Screening sheets that contain niobium for a target value of the density of states near the Fermi level

From 16 sheets that contain niobium, a crystal is to be identified whose density of states near the Fermi level is 0.439 states/eV per atom, within 0.030 states/eV per atom. The density of states near the Fermi level is obtained one candidate at a time from rev-vdW-DF2 calculations in VASP. Earlier calculations provide the mean nearest-neighbour distance for every candidate, as shown below.

| candidate | form | mean nearest-neighbour distance (Å) |
|---|---|---|
| Nb2PdS6 | single layer | 2.41 |
| NbSnS4 | 2 layers | 2.48 |
| NbW3Se4S4 | 2 layers | 2.46 |
| NbBiCl | single layer | 2.71 |
| NbWTe4 | 2 layers | 2.75 |
| NbW3S8 | 2 layers | 2.42 |
| NbSe2 | single layer | 2.61 |
| NbS2 | turned 180°, S over a hollow | 2.48 |
| Nb2PdSe3S3 | 2 layers | 2.45 |
| NbWTe2S2 | single layer | 2.53 |
| NbWSe4 | 2 layers | 2.56 |
| NbW3SeS7 | 2 layers | 2.43 |
| TaNbPdS6 | 2 layers | 2.41 |
| NbTeSe | 3 layers | 2.67 |
| NbSnSe4 | single layer | 2.63 |
| Nb2CS2 | single layer | 2.34 |

Earlier results for sheets that contain niobium show that those with a larger mean nearest-neighbour distance mostly have a higher density of states near the Fermi level. This guides the choice of candidates.

The first crystal calculated is NbW3SeS7, with a result of 0.333 states/eV per atom.

The result lies below the target. The next choice is therefore NbSnS4, whose mean nearest-neighbour distance of 2.48 Å is larger. Its result is 0.443 states/eV per atom.

The search is thus complete: this crystal meets the requirement within the tolerance.